## Among crystals of space group Pm-3, a crystal with the wanted formation energy

The task is to find, among 8 crystals of space group Pm-3, a crystal with a formation energy of 0.20 eV/atom within 0.02 eV/atom. We calculate one candidate after another with PBEsol, using ABINIT 10.8.3. The following table gives the mean atomic mass for each candidate, which is known before the search.

```
candidate	mean atomic mass (u)
Nb6AlAs	82.42
Nb6AlP	76.92
AlPtMo6	99.72
CoCuW6	153.19
Nb6CoCu	84.99
CoCuMo6	87.27
Nb6AlBi	99.17
Nb6AlSb	88.27
```

Earlier results for crystals of space group Pm-3 show that those with a higher mean atomic mass mostly have a higher formation energy. I use this to guide the choice.

The first candidate is CoCuMo6, and its formation energy is 0.10 eV/atom. Because the result is too low, we move to a higher mean atomic mass and choose Nb6AlBi (99.17 u). Its result is -0.09 eV/atom. Instead of approaching the target, the result for Nb6AlBi moves away from it. So the mean atomic mass is only part of the picture, and we carry on. With the result below the target, we turn to a higher mean atomic mass. The candidate CoCuW6 has a mean atomic mass of 153.19 u and gives 0.21 eV/atom. This ends the search: CoCuW6 gives 0.21 eV/atom, close enough to the target, after three runs.